From a set of 13 crystals that contain gadolinium, a crystal with a volume per atom of 26.936 Å³, within 0.600 Å³, is to be found. For this, r2SCAN calculations in VASP 6.6.1 are carried out on one candidate after another.

The candidates are listed below together with their mean atomic mass, which is known in advance.

| candidate | structure | mean atomic mass (u) |
|---|---|---|
| Gd2BiN | P4/nmm | 134 |
| GdInO3 | P-3m1 | 64 |
| Gd2CuO4 | I4/mmm | 63 |
| GdO | zinc blende | 87 |
| GdBi | rock salt | 183 |
| Gd2SeO2 | P-3m1 | 85 |
| Gd2TeO2 | I4/mmm | 95 |
| Gd3InN | Pm-3m | 120 |
| GdNiSb | half-Heusler | 113 |
| GdIn | CsCl type | 136 |
| GdLuO3 | P-3m1 | 76 |
| GdGaO3 | cubic perovskite | 55 |
| GdRu2Ge2 | I4/mmm | 101 |

The choice of the next candidate is guided by earlier results for crystals that contain gadolinium, in which a higher mean atomic mass is mostly accompanied by a larger volume per atom.

For Gd2BiN, the first candidate, the result is 24.160 Å³. As the value is too low, a candidate with a higher mean atomic mass is selected, namely GdIn, with 136 u. Its result is 27.217 Å³. The result matches the target of 26.936 Å³ within the tolerance, so this crystal is the one sought, found after two runs.